### Screening crystals of space group R-3m by minimum direct gap

Here the search runs over 8 crystals of space group R-3m. The aim is a minimum direct gap of 1.62 eV, within 0.20 eV, and each candidate is calculated separately with HSEsol in the unnamed code. The geometry of each crystal comes from an earlier relaxation with r2SCAN, which is a different method from the one used here. The mean atomic mass is already known for all candidates. It is listed in the following table.

\begin{tabular}{lr}
\hline
candidate & mean atomic mass (u) \\
\hline
Si3Ge2 & 45.90 \\
Cs2O & 93.94 \\
Ba3Ta2O8 & 69.38 \\
Ge2C3 & 36.26 \\
Zr4HfO10 & 46.89 \\
Sr3Ta2O8 & 57.90 \\
Ca3Ta2O8 & 46.93 \\
Y2GaInN4 & 52.30 \\
\hline
\end{tabular}

The choice is guided by what earlier results show for crystals of space group R-3m: a higher mean atomic mass usually comes with a larger minimum direct gap.

First we calculate Ca3Ta2O8, which gives 5.56 eV.

This is too high, so the next candidate should have a lower mean atomic mass: Ge2C3, with a mean atomic mass of 36.26 u. It gives 1.22 eV.

The result lies below the target. We therefore turn to a crystal with a higher mean atomic mass, namely Si3Ge2 (45.90 u), and obtain 1.67 eV.

This crystal is therefore the one we were looking for.